We search 10 crystals of space group C2/c for a mean nearest-neighbour distance of 2.250 Å, within 0.020 Å, calculating one candidate at a time with MACE-MPA-0 in MACE. The known mean atomic mass of the candidates is as follows.

<table>
<tr><th>candidate</th><th>mean atomic mass (u)</th></tr>
<tr><td>SiO2</td><td>20</td></tr>
<tr><td>Zr2HfO</td><td>94</td></tr>
<tr><td>Li2ZrO3</td><td>26</td></tr>
<tr><td>GeO2</td><td>35</td></tr>
<tr><td>CdSi2SnO6</td><td>38</td></tr>
<tr><td>Sr2ScTaO6</td><td>50</td></tr>
<tr><td>CO2</td><td>15</td></tr>
<tr><td>ZnGeO3</td><td>37</td></tr>
<tr><td>LaNbO4</td><td>49</td></tr>
<tr><td>SnO2</td><td>50</td></tr>
</table>

Earlier results for crystals of space group C2/c show that those with a higher mean atomic mass mostly have a larger mean nearest-neighbour distance. This trend guides the choice of candidates.

We start with CO2, which gives 1.381 Å. This is too low, so a crystal with a higher mean atomic mass is next: Zr2HfO, with a mean atomic mass of 94 u. It gives 2.260 Å. This result lies within the tolerance, so this crystal is the one looked for.